**Zr2HfTiO8 (P-1): matching a target minimum direct gap by varying the biaxial strain in the (001) plane**

The question was at which biaxial strain in the (001) plane the minimum direct gap of Zr2HfTiO8 (P-1) reached 2.472 eV, within 0.004 eV. We answered it with PBEsol calculations in SIESTA. The answer had to come from runs at -3, -1.5, 0, +1.5 and +3 %. Those were the only settings allowed.

A first run at 0 % came out at 2.446 eV. This was too low. With one run only, the direction was unknown. A run at +1.5 % gave 2.421 eV. We drew a straight line through the last two results. It hit the target near -1.6 %. We ran the closest setting, -1.5 %, and got 2.464 eV. We had moved the right way, though not enough. A run at -3 % gave 2.474 eV. The target was 2.472 eV, and this result fell within the tolerance. The search ended. Interpolating between the runs, exactly 2.472 eV would have been reached at about -2.70 %.